The question addressed is which biaxial strain in the (001) plane gives MgNiH2 (P4/mmm) a Fermi velocity of 8.06 ×10⁵ m/s to within 0.01 ×10⁵ m/s. The answer comes from a series of r2SCAN+rVV10 calculations in VASP. A prior relaxation with PBEsol provided the crystal structures on which these calculations are based. The available settings are 0, +1, +2 and +3 %, and runs at any other setting are not possible.

Starting at 0 %, the workflow obtains 8.11 ×10⁵ m/s. With the starting setting at the edge of what is available and its result above the target, the search can only proceed in one direction. It moves to +1 %, where the calculation returns 8.06 ×10⁵ m/s. The value is close enough to the target, and the workflow ends the search at this point.